BaS (rock salt): the pressure that gives a width of the top valence band of 1.23 eV within 0.02 eV is sought. Each run uses PBE in the unnamed code. The grid of settings is fixed at -2, -1, 0, 0.3, 0.7, 1.5, 3, 5, 7.5 and 10 GPa, so every run has to use one of these.

At -2 GPa the result is 0.89 eV. Too low on the first run, which already used an extreme setting. The search can only continue on the opposite side. -1 GPa gives 0.94 eV. A straight line through the last two runs reaches the target near 4.80 GPa. Nearest available setting 5 GPa gives 1.16 eV. Drawing a line through the last two results gives about 6.91 GPa. At 7.5 GPa the result is 1.23 eV. The target is met within tolerance after four runs. No further runs.

Below is each run from this entry, listed in the order it was made.

| pressure (GPa) | top valence band width (eV) |
|---|---|
| -2 | 0.89 |
| -1 | 0.94 |
| 5 | 1.16 |
| 7.5 | 1.23 |